### Volume per atom of ZrTiI8 (C2) as a function of biaxial strain in the (100) plane

For ZrTiI8 (C2), the volume per atom is to be brought to 37.355 Å³, within 0.040 Å³, by choice of biaxial strain in the (100) plane. Each run is a calculation with PBE+D3(BJ) in VASP. Runs can be carried out at -1.5, -1, -0.5 and 0 % and at no other setting.

Starting at −1.5 % gives 36.753 Å³.

The last result is too low, and stretching a crystal usually gives it more volume. Accordingly, −0.5 % is tried next. It yields 37.343 Å³. The tolerance is met, so no further run is needed.